The search covers 14 crystals that contain zinc, looking for a band gap of 1.81 eV give or take 0.10 eV. Each candidate is calculated in turn, with LDA in SIESTA 5.4.2. Below are the candidates and their already known mean atomic mass.

| candidate | mean atomic mass (u) |
|---|---|
| ZnO (zinc blende) | 40.7 |
| MgZnSi2O6 (Cm) | 24.2 |
| TiZnCl6 (R-3) | 40.7 |
| Mg3ZnO4 (P-6m2) | 25.3 |
| Mg2Zn3O5 (Imm2) | 32.5 |
| Mg3Zn3Se5S (Cm) | 58.0 |
| MgZnSi2Sb2As2 (C2) | 67.4 |
| CdZnS2 (P-6m2) | 60.5 |
| MnZn3Be3Co (P-4m2) | 42.1 |
| MgZn2CdSe4 (P3m1) | 72.9 |
| ZnSb (Pbca) | 93.6 |
| ZnBi2 (I4/mmm) | 161.1 |
| Mg3Zn3Te5Se (P3m1) | 82.2 |
| MgZn3O4 (Amm2) | 35.6 |

In earlier results for crystals that contain zinc, the band gap was mostly smaller where the mean atomic mass was higher. This rule, limited to crystals that contain zinc, informs the selection.

Starting with ZnSb, the result is 0.16 eV. The result falls short. Choosing a lower mean atomic mass leads to MgZn3O4 (35.6 u), which gives 1.52 eV. Below the target, so the search moves to a lower mean atomic mass. Mg3ZnO4, with 25.3 u, gives 2.52 eV. A straight line through the last two results puts the target at a mean atomic mass of about 32.6 u. Of those left, Mg2Zn3O5 comes nearest (32.5 u) and gives 1.78 eV. That result meets the target of 1.81 eV, and the search stops after four runs.